The aim is to find the biaxial strain in the plane normal to [001] that brings the volume per atom of MgB2 (P6/mmm) to 9.50 Å³, within 0.02 Å³. This is done by a sequence of calculations with PBE in the unnamed code. The settings open to calculation are restricted to -2.5, -2, -1.5, -1, -0.5, 0, +0.5, +1, +1.5, +2, +2.5 and +3 %.

A first calculation is made at -2.5 %, giving 9.20 Å³. Because the current result is too low and stretching a crystal usually gives it more volume, the search proceeds to -1.5 %. The value found there is 9.37 Å³. Although the value moved towards the target, it did not reach it. The setting is therefore taken further, to -0.5 %, which gives 9.54 Å³. Since the target falls between the values obtained at -1.5 % and -0.5 %, a run at -1 %, which lies between these settings, follows. The result is 9.45 Å³. Although the results for the neighbouring settings -1 % and -0.5 % lie on either side of the target of 9.50 Å³, both fall outside the tolerance. The best available result is therefore that for -0.5 %, namely 9.54 Å³. If the result is assumed to vary linearly between -1 % and -0.5 %, the target corresponds to about -0.72 %.

A summary of every run described so far is provided below, with the runs listed in the order in which they were made.

```
strain (%)  volume per atom (Å³)
-2.5                        9.20
-1.5                        9.37
-0.5                        9.54
-1                          9.45
```